## The pressure at which TiTaSi2 (Pm) reaches a target volume per atom

This section searches for the pressure that brings the volume per atom of TiTaSi2 (Pm) to 14.856 Å³, within 0.030 Å³. All runs use r2SCAN in the unnamed code. We can only run the calculations at 0, 2.5, 5 and 7.5 GPa.

The first run, at 0 GPa, gives 15.102 Å³. So far the result is too high. We know that pressure lowers the volume per atom. This points to 2.5 GPa, which yields 14.858 Å³. Since the value is within the tolerance, the search ends.